The aim is to find the biaxial strain in the (0001) plane that brings the strain normal to the plane of CdTe (P3_121) to -0.463 %, with a tolerance of 0.100 %. Runs were done with PBE+D3(BJ) in CP2K 2026.2. It should be kept in mind that calculations are possible at -1.5, -0.75, +0.75 and +1.5 % and at no other settings.

At +1.5 %, a value of -1.007 % is obtained. The value so far is too low. Since a crystal that is stretched in a plane usually gets thinner across it, the next run uses +0.75 %, which gives -0.491 %. With this, the tolerance is satisfied and the search was stopped.